The target is a volume per atom of 22.264 Å³ for ZnSe (P6_3mc), within 0.010 Å³. I varied the strain along [11-20] under uniaxial stress and calculated each setting with PET-MAD-S 1.6+D3(BJ) in UPET 0.3.1. At the moment the only settings I can compute are -2.4, -1.6, -0.8 and 0 %.

The first run, at 0 %, gives 22.349 Å³.

Right now the value is too high. Since stretching a crystal usually gives it more volume, I moved to -0.8 %. The value there is 22.266 Å³. This hits the target: -0.8 % gives 22.266 Å³.